**Tuning the volume per atom of ZnCuH3 (cubic perovskite) by pressure**

The volume per atom of ZnCuH3 (cubic perovskite) is to reach 8.34 Å³, within 0.05 Å³, by choice of the pressure. Runs use PET-OMat-S in UPET 0.3.1. The settings open to calculation are 0, 3, 6 and 12 GPa, and no others.

The first run, at 12 GPa, gives 7.62 Å³. The value so far is too low. Since pressure lowers the volume per atom, the next run uses 6 GPa, which gives 8.08 Å³.

The last two runs, joined by a straight line, put the target at about 2.6 GPa. The run at 3 GPa, nearest available, gives 8.36 Å³. This meets the target within the tolerance. The search ends after three runs.